This entry tracks the search for the pressure that brings the volume per atom of Mg (hcp) to 21.70 Å³, within 0.20 Å³, using PBE calculations in SIESTA 5.4.2. The available runs cover 0, 2, 4 and 8 GPa, and nothing in between or beyond.

Starting at 0 GPa, we get 22.88 Å³. The value so far is too high. Since pressure lowers the volume per atom, the next setting to try is 4 GPa, which gives 20.90 Å³. The last two points, joined by a straight line, hit the target at about 2.4 GPa. At 2 GPa, the nearest setting on offer, the result is 21.76 Å³. That is within the tolerance, so the search stops here.